## Finding a crystal with a chosen density of states near the Fermi level among crystals that contain titanium

Among 12 crystals that contain titanium, we want one whose density of states near the Fermi level comes to 0.909 states/eV per atom, within 0.040 states/eV per atom. The calculations use LDA in GPAW 26.7.0, one candidate at a time. A different method, PBEsol, was used earlier to relax the crystal structures.

Here is the mean atomic mass of each candidate, which is already known:

| candidate | structure | mean atomic mass (u) |
|---|---|---|
| Ti2BrNF2 | Pmmm | 38 |
| Ti2INF2 | Pmmm | 46 |
| TiMo3 | Cmmm | 84 |
| TiTa3 | Cmmm | 148 |
| TiNi2PtSi4 | Pm | 59 |
| Ti2RuBiO6 | R3 | 50 |
| TiTaW2 | F-43m | 149 |
| TiPt | CsCl type | 121 |
| Ti4Ge3C | P-43m | 53 |
| Ti2CrN3 | P-3m1 | 32 |
| TiCo2IrSi4 | Pm | 59 |
| TiNbSiGe | Pmmm | 60 |

Earlier results tell us something useful about crystals that contain titanium: when the mean atomic mass is higher, the density of states near the Fermi level is mostly higher as well. This guides which candidate we pick. The first candidate is TiTa3, which gives 1.613 states/eV per atom. Too high. So we look for a lower mean atomic mass and choose TiMo3, at 84 u. Its result is 0.881 states/eV per atom. This crystal matches the target of 0.909 states/eV per atom, so we are done after two runs.